### Finding the strain along [1-100] under uniaxial stress that gives FeNi (WC type) a chosen volume per atom

The aim is to find the strain along [1-100] under uniaxial stress at which FeNi (WC type) has a volume per atom of 11.209 Å³, to within 0.005 Å³. Each trial setting is calculated with PBE using VASP. Runs are available at -2.4, -1.6, -0.8 and 0 % and at no other settings.

The search opens with a run at 0 %, which gives 11.301 Å³. The value obtained so far is too high. Since stretching a crystal usually gives it more volume, the next run uses -0.8 %, which gives 11.267 Å³.

Drawing a straight line through the last two points puts the target near -2.16 %. We run the closest available setting, -2.4 %, and obtain 11.206 Å³. This is within the tolerance, so the search is complete.